The task in this entry is to find, among 11 films with (11-20) faces, one whose electron affinity is 0.91 eV within 0.02 eV. Each candidate is calculated separately with PBE in GPAW.

The following table collects the band gaps of the candidates, taken from earlier calculations.

```
candidate          crystal structure   film  band gap (eV)
ZnCdTeSe(11-20)                  R3m  4.4 Å          2.038
CsRbF2(11-20)                   R-3m  8.4 Å          4.288
CdPbTeS(11-20)                   R3m  8.5 Å          1.787
CaGaGeH(11-20)                  P3m1  4.2 Å          0.558
MnCdTe2(11-20)                   R3m  6.9 Å          0.273
CdHgTeS(11-20)                   R3m  4.4 Å          1.707
MgZnO2(11-20)                   P3m1  8.2 Å          2.103
AlInAs2(11-20)                   R3m  4.2 Å          1.753
Ga2InSb2As(11-20)               P3m1  8.8 Å          0.761
CaCd2P2(11-20)                 P-3m1  6.5 Å          0.465
CrCuAsBr(11-20)                  R3m  5.6 Å          0.295
```

I choose candidates with the help of earlier results for films with (11-20) faces: in these, the band gap and the electron affinity mostly move in opposite directions, so a larger band gap points to a smaller electron affinity. Beginning with AlInAs2(11-20), I get 3.63 eV. The value exceeds the target. Next comes CsRbF2(11-20), with a larger band gap of 4.288 eV, and it gives 0.91 eV. With this result the crystal matches the target, and I stop.